# Share of Pd replaced by Ta as a control on the lattice parameter a of Pd (fcc)

At which share of Pd replaced by Ta does the lattice parameter a of Pd (fcc) reach 3.9102 Å, within 0.0003 Å? We answer this with HSE06 calculations in the unnamed code. The calculations can be set up for the following settings and no others: 0, 1.85, 3.7 and 6.25 %.

We start at 1.85 % and obtain 3.9096 Å.

Since the value is too low and the direction is unknown, we try 3.7 %. This gives 3.9104 Å. The result lies within the tolerance, and the target of 3.9102 Å is met after two runs.